Determination of the pressure at which GaCuO2 (R-3m) reaches a specified maximum zone-centre phonon frequency without LO shift

This entry records the search for the pressure at which the maximum zone-centre phonon frequency without LO shift of GaCuO2 (R-3m) reaches 719.53 cm⁻¹, within 2.00 cm⁻¹. Each run is a vdW-DF-cx calculation performed in SIESTA. Calculations are available only at the following settings: 0, 2.5, 5 and 10 GPa.

Starting at 0 GPa, the value obtained is 692.84 cm⁻¹. At the extreme setting used first, the value was too low. This leaves only the settings on one side to be tried. The run at 2.5 GPa gives 706.58 cm⁻¹. The straight line defined by the last two runs meets the target at approximately 4.9 GPa. The next run is therefore made at 5 GPa, the nearest available setting, giving 718.32 cm⁻¹. This is close enough to the target of 719.53 cm⁻¹ to satisfy the tolerance. The search therefore ends, having required three runs.